This brief seeks the strain along [0001] under uniaxial stress that brings the volume per atom of SiGeSn (P3m1) to 25.712 Å³ within 0.040 Å³, using r2SCAN in VASP. No settings other than -2.4, -1.2, 0, +1.2 and +2.4 % are available for calculation.

A first run at +1.2 % yields 25.938 Å³.

Current value: too high. As stretching a crystal usually gives it more volume, the search turns to 0 %, which returns 25.737 Å³. The result is close enough to the target, and no further runs are needed.